This search sought the thickness of a film with (11-20) faces giving MgZnO2 (R3m) a band gap of 1.887 eV, within 0.004 eV. All runs used LDA with CP2K 2026.2. Structure relaxation had been done earlier with PBE. Runs were possible only at 4.9, 6.5, 8.2 and 9.8 Å.

The first run, at 8.2 Å, gave 1.740 eV.

The value was below the target. With a single run the direction was unknown, so a second run followed at 9.8 Å, giving 1.693 eV.

Since the last step had moved away from the target, 6.5 Å was tried next, on the opposite side. It returned 1.877 eV.

The direction was right, the step too small. The next run, at 4.9 Å, gave 1.887 eV.

The tolerance was met at this point, and the search for 1.887 eV was complete.

The runs were carried out in the following order.

```
thickness (Å)  band gap (eV)
8.2                    1.740
9.8                    1.693
6.5                    1.877
4.9                    1.887
```